Search over biaxial strain in the (001) plane for a target in-plane stress in Ti3MoSi2C6 (C2)

This search aimed to find the biaxial strain in the (001) plane that brings the in-plane stress of Ti3MoSi2C6 (C2) to 2.15 GPa, within 0.40 GPa. All runs used r2SCAN in the unnamed plane-wave code. Runs were only possible at -2, -1, +1 and +2 %.

Starting at −2 %, we obtained −4.40 GPa.

Because more stretching needs more tensile stress and the last result was too low, the next setting followed directly: −1 %. Its run gave −2.21 GPa.

A linear estimate from the last two runs gave about +1.0 %. At +1 %, the nearest available setting, the result was 2.20 GPa.

That result met the target of 2.15 GPa, and no further runs were made.